# Finding a crystal with a target density among crystals that contain germanium

Which of 11 crystals that contain germanium has a density of 6.161 g/cm³, within 0.400 g/cm³? We calculate the density of one candidate at a time with PBE in VASP.

The search can draw on the mean atomic mass, known for all candidates and listed below.

| candidate | structure | mean atomic mass (u) |
|---|---|---|
| TaW2Ge3 | P-4m2 | 128 |
| BeGeSb2 | P-4m2 | 81 |
| In3GeO2 | P4/mmm | 75 |
| GeSb3O2 | P4mm | 78 |
| Ge3SnTe4 | R3m | 106 |
| Ca3GeBiH4 | P6/mmm | 45 |
| Ge5Sn | P3m1 | 80 |
| TiGeSe4 | P1 | 73 |
| MgGeC2 | P6_222 | 30 |
| Pt3Ge2 | P-4m2 | 146 |
| Si2Ge2P | P6/mmm | 46 |

Earlier data on crystals that contain germanium suggest that the mean atomic mass and the density rise together: a higher mean atomic mass mostly comes with a higher density. The choice of candidates follows this.

1. We begin with Ge5Sn, which gives 5.129 g/cm³.
2. Too low. We turn to BeGeSb2, whose mean atomic mass is higher at 81 u, and obtain 5.103 g/cm³.
3. Here the rule of thumb fails: BeGeSb2 lands further from the target, and the mean atomic mass proves only a rough guide. The search continues. Since the value lies below the target, we choose Ge3SnTe4 for its higher mean atomic mass, 106 u. Its result is 5.868 g/cm³.

With that, the search finds its crystal and ends.